Which of 8 crystals that contain sulfur has a band gap of 3.7 eV, within 0.1 eV? To find out, we calculate the band gap of one candidate after another with CAM-B3LYP in VASP. Before these calculations, all structures were relaxed with HSE06.

The following table lists the candidates together with their known mean atomic mass.

\begin{tabular}{lr}
\hline
candidate & mean atomic mass (u) \\
\hline
ZnS (zinc blende) & 48.7 \\
Zr2HfTiS2O6 (C2) & 47.4 \\
Zr2HfTiS6O2 (C2) & 52.8 \\
ZnS (P6\_3mc) & 48.7 \\
Zr2Hf2SeS7 (Cm) & 70.2 \\
In2S3 (Cc) & 65.2 \\
Zr2HfTiS4O4 (C2) & 50.1 \\
Zr2HfTiS8 (C222) & 55.4 \\
\hline
\end{tabular}

Among crystals that contain sulfur, a higher mean atomic mass has mostly gone together with a smaller band gap in earlier results. The search uses this as a guide.

The search begins with ZnS (zinc blende). Its calculated band gap is 6.1 eV.

Since the value is too high, the next candidate is In2S3, with a higher mean atomic mass of 65.2 u. Its result is 5.4 eV.

This is too high, so a crystal with a higher mean atomic mass is next: Zr2Hf2SeS7, whose mean atomic mass is 70.2 u. It gives 3.7 eV.

It matches the target of 3.7 eV within the tolerance, and the search stops after three runs.